## Which share of P replaced by As gives GaIn3P4 (Amm2) the lattice parameter a I wanted

At what share of P replaced by As does GaIn3P4 (Amm2) reach a lattice parameter a of 4.08 Å, within 0.01 Å? I worked it out with PBE+D3(BJ) calculations in VASP 6.6.1. The only settings I can do runs at are 0, 25, 50, 75 and 100 %.

At 75 % the first calculation gives 4.19 Å. The value is above the target, and with a single point I can't tell the direction, so I tried 25 % next, which gives 4.12 Å. That step went the right way but not far enough, so I went further, to 0 %. It gives 4.08 Å. Since this is within the tolerance, I ended the search here.